Target: a mean nearest-neighbour distance of 2.95 Å, within 0.03 Å, among 10 crystals that contain rubidium. Calculations are PBE+D3(BJ) in CP2K, one candidate per run. The mean atomic mass is already known for every candidate and is listed below.

| candidate | structure | mean atomic mass (u) |
|---|---|---|
| RbH | rock salt | 43.2 |
| Rb4PF | P-6m2 | 65.3 |
| RbI | rock salt | 106.2 |
| RbBr | rock salt | 82.7 |
| RbCl | rock salt | 60.5 |
| Rb2GeF6 | Fm-3m | 39.7 |
| Rb2Se | antifluorite | 83.3 |
| RbF | rock salt | 52.2 |
| Rb6AsP | P-6m2 | 77.3 |
| RbAgCl2 | P-3m1 | 66.1 |

Among crystals that contain rubidium, a higher mean atomic mass has mostly gone with a larger mean nearest-neighbour distance in earlier results, so I let that guide the choice.

Starting with Rb2Se, I get a mean nearest-neighbour distance of 3.47 Å.

The result is above the target, so I picked Rb4PF, with a lower mean atomic mass of 65.3 u. Result: 3.31 Å.

That is too high, so next is a crystal with a lower mean atomic mass: RbH, at 43.2 u. It gives 2.97 Å.

That matches 2.95 Å within tolerance, so I have my crystal.